The mean nearest-neighbour distance of GaAlAs2 (R3m) depends on the biaxial strain in the (0001) plane. Runs with GFN1-xTB in tblite are used to find where it comes to 2.425 Å, within 0.002 Å. Runs can only be done at -2.4, -1.6, -0.8 and 0 %. Nothing in between is available.

The search begins at 0 %, with a result of 2.445 Å.

So far the result is too high. It is known that stretching a crystal usually moves its atoms apart. This points to -0.8 % as the next setting, and it gives 2.438 Å.

From a linear estimate through the last two points, the target lies near -2.29 %. The closest available setting, -2.4 %, yields 2.421 Å.

Since the results at -2.4 % and -0.8 % bracket the target, we try -1.6 %, which lies in between, and obtain 2.431 Å.

Settings -2.4 % and -1.6 % are neighbours, and their results enclose 2.425 Å. Both miss the tolerance. The best available choice is -2.4 %, giving 2.421 Å, while a straight line between the two results crosses the target at about -2.08 %.